Candidates are 12 crystals of space group P-4m2. Want mean nearest-neighbour distance at 2.4873 Å, within 0.0200 Å. PBEsol in the unnamed code, one at a time.

Mean atomic mass for all candidates, known beforehand:

| candidate | mean atomic mass (u) |
|---|---|
| ZrTiCo2Sb2 | 83 |
| MgZn3O4 | 36 |
| ScAlN2 | 25 |
| AlGa2InAs4 | 73 |
| AlInP2 | 51 |
| Fe2Co3Ni3 | 58 |
| ZrTiCo2Bi2 | 112 |
| GaAgSe2 | 84 |
| Fe3Co2Pt3 | 109 |
| ZrTiCo2As2 | 68 |
| ZrSiO4 | 31 |
| ZrHf2WO8 | 63 |

We pick using a trend seen before in crystals of space group P-4m2. Those with a higher mean atomic mass mostly have a larger mean nearest-neighbour distance. The trend is not assumed beyond crystals of space group P-4m2.

Started with ZrTiCo2Bi2. Got 2.6132 Å.

Too high. Next comes Fe3Co2Pt3, whose mean atomic mass is lower at 109 u. Its result is 2.5893 Å.

Over target, so lower mean atomic mass next. Candidate GaAgSe2, mean atomic mass 84 u. Result: 2.4790 Å.

This crystal is the one we wanted. Search done after three runs.